Which of 12 crystals of space group Cm that contain sulfur has an effective hole mass of 0.271 mₑ within 0.020 mₑ? To answer this, candidates were calculated one after another using rev-vdW-DF2 as implemented in VASP. For reference, the values of minimum direct gap obtained in earlier calculations are summarised below for all candidates.

```
candidate    minimum direct gap (eV)
W2MoSe2S4                       1.34
Hf2Se3S                         0.45
Ga6Se5S                         0.78
GaIn3S4                         0.67
Ga3In3Se4S2                     0.51
HfSn2SeS5                       0.82
As4Te3S3                        0.53
Al2SeS                          2.31
Ga2SeS                          1.50
Ga4TeSe2S                       0.82
Pb4TeSe2S                       0.89
In2SeS                          1.22
```

Among crystals of space group Cm that contain sulfur, a larger minimum direct gap has in earlier results mostly gone with a larger effective hole mass. The selection of candidates was guided accordingly.

The first calculation, for W2MoSe2S4, yields an effective hole mass of 0.796 mₑ. The value lies above the target. The next candidate, Hf2Se3S, has a smaller minimum direct gap of 0.45 eV and yields 0.260 mₑ. The search thus ends with this crystal, whose value agrees with the target of 0.271 mₑ within the tolerance.